# Finding the pressure that gives Sr2TiMnO6 (P4/mmm) a chosen lattice parameter a

The task is to find the pressure at which Sr2TiMnO6 (P4/mmm) has a lattice parameter a of 3.8597 Å, within 0.0050 Å, using PET-OMat-S in UPET 0.3.1. The choice is limited to 0, 4, 8 and 12 GPa, since runs are possible only there.

The first run, at 12 GPa, gives 3.8295 Å.

4 GPa comes next and gives 3.8871 Å. It was chosen because the value so far is too low and pressure usually shortens the lattice parameters.

A linear estimate from the last two runs puts the target near 7.8 GPa. The closest available setting is 8 GPa, which gives 3.8565 Å.

This is within the tolerance, so the search ends after three runs.